## Screening crystals of space group P-43m that contain antimony by Debye temperature

Among 13 crystals of space group P-43m that contain antimony, which one reaches a Debye temperature of 261 K, within 7 K? Calculations with PET-OMat-S in UPET 0.3.1 go through them one at a time.

Each candidate's volume per atom is available from earlier work, summarised here:

\begin{tabular}{lr}
\hline
candidate & volume per atom (Å³) \\
\hline
Ga4Sb3As & 28.4 \\
In4SbAs3 & 31.3 \\
Zr4Co4Sb3P & 18.0 \\
Zr4Co4Bi3Sb & 19.8 \\
Al4SbAs3 & 25.2 \\
Lu3YNi4Sb4 & 20.6 \\
Ga3InSb4 & 31.6 \\
Al4Sb3As & 28.5 \\
Ga4Sb3P & 27.6 \\
AlGa3Sb4 & 30.1 \\
ErY3Ni4Sb4 & 21.3 \\
LuY3Ni4Sb4 & 21.1 \\
Zr3TiCo4Sb4 & 18.5 \\
\hline
\end{tabular}

For crystals of space group P-43m that contain antimony, earlier data suggest the volume per atom and the Debye temperature mostly move in opposite directions: a larger volume per atom usually means a lower Debye temperature. This steers the search.

First up is LuY3Ni4Sb4, which gives 335 K. The result is above the target. Moving to a larger volume per atom, we try Ga4Sb3P (27.6 Å³), which gives 269 K. A linear estimate from the last two results points to a volume per atom of about 28.4 Å³. The closest remaining candidate is Ga4Sb3As (28.4 Å³), which gives 258 K. That is a match, which ends the search after three runs.